The question is this. Which of 8 crystals of the CsCl type that contain rhodium has a Young's modulus of 162 GPa, within 7 GPa? The Young's modulus is calculated for one candidate at a time, with PET-OMAD-S in UPET 0.3.1.

Each candidate's volume per atom is available from earlier calculations. These values appear in the table that follows.

| candidate | volume per atom (Å³) |
|---|---|
| YRh | 19.3 |
| ScRh | 16.1 |
| ZnRh | 13.1 |
| BeRh | 10.4 |
| MgRh | 14.6 |
| AlRh | 13.1 |
| InRh | 16.2 |
| GaRh | 13.3 |

The choice is guided by a trend. For crystals of the CsCl type that contain rhodium, those with a larger volume per atom mostly show a lower Young's modulus.

We begin with AlRh. The result is 253 GPa. The result lies above the target. We therefore turn to a crystal with a larger volume per atom: InRh, at 16.2 Å³. Its value is 89 GPa. The last two results define a straight line. It reaches the target at a volume per atom of about 14.8 Å³. Among those left, MgRh is closest, at 14.6 Å³, and gives 160 GPa. With this result the target is met. The search ends here.